Calculations with SevenNet-0 (SevenNet 0.13.0) were used to establish which biaxial strain in the (0001) plane brings the in-plane stress of GaInSb2 (P3m1) to -1.141 GPa, with a tolerance of 0.100 GPa. Runs are restricted to -2, -1, +1 and +2 %.

The search begins at +1 %, where the result is 0.579 GPa.

The value obtained so far is too high. Since more stretching needs more tensile stress, the next run uses -1 %, which gives -0.556 GPa.

A linear estimate from the last two points puts the target near -2.0 %, so the next run is at -2 %, the closest available setting. It yields -1.198 GPa.

That is close enough to -1.141 GPa, and the search concludes after three runs.